Using VASP 6.6.1 with PBE, we vary the strain along [11-20] under uniaxial stress for Co3RuSi3Ge (R3) until its volume per atom comes to 12.000 Å³, within 0.008 Å³. The setting can take the values -0.8, 0, +0.8 and +1.6 %, and runs at intermediate settings are not possible.

The search begins at 0 %, which gives 11.935 Å³. Setting +1.6 % is tried next and gives 12.017 Å³. The choice follows from the last result being too low, since stretching a crystal usually gives it more volume.

The target lies between the results at 0 % and +1.6 %, so we run at +0.8 %, which lies between them. It gives 11.976 Å³. No setting meets the tolerance. The target of 12.000 Å³ lies between the results for +0.8 % and +1.6 %, which are neighbouring settings, but neither is close enough. The nearer one is +1.6 %, with 12.017 Å³. A straight line between the two results reaches the target at about +1.27 %.